# Which of the crystals that contain calcium has the wanted formation energy?

Which of 9 crystals that contain calcium has a formation energy of −0.517 eV/atom, within 0.100 eV/atom? To answer this, we calculate the formation energy with PBE in Quantum ESPRESSO, one candidate at a time. The following table shows the volume per atom of the candidates, as found in earlier calculations.

| candidate | volume per atom (Å³) |
|---|---|
| CaZrO3 (Pnma) | 13.1 |
| SrCa3 (Cu3Au type) | 45.2 |
| CaSi2 (P4_132) | 21.6 |
| CaCuO2 (P4/mmm) | 12.0 |
| Ca2TiMoO6 (Fm-3m) | 12.0 |
| Ca2ScTaO6 (Pmm2) | 13.5 |
| CaZrAl2O6 (P4/mmm) | 10.0 |
| Ca2AgGe (P4/mmm) | 24.6 |
| Ba2SrCaZr4O12 (I4/mmm) | 14.7 |

The choice is guided by earlier results for crystals that contain calcium. In these, a larger volume per atom mostly comes with a higher formation energy.

The first candidate is SrCa3, with a formation energy of 0.014 eV/atom. Too high. Ca2AgGe, with a smaller volume per atom of 24.6 Å³, comes next. It yields −0.470 eV/atom. This matches the target within the tolerance, so this crystal is the one we were looking for.